This section determines, by PBEsol calculations in VASP 6.6.1, the biaxial strain in the (11-20) plane for which the volume per atom of Sn (P6_3/mmc) is 34.164 Å³, within 0.090 Å³. The setting can take only the values -3, -2, -1 and 0 %, and no others are available for calculation.

The search begins at -2 %, where the result is 33.998 Å³.

At this stage the result was too low. It is known that stretching a crystal usually gives it more volume. Accordingly, the search moved to -1 %, where the calculated value was 34.429 Å³. No setting was found. The results for -2 % and -1 % enclose the target of 34.164 Å³ without either lying within the tolerance. A straight line between them meets the target at about -1.6 %. Of the two, -2 % gives the nearer value, 33.998 Å³.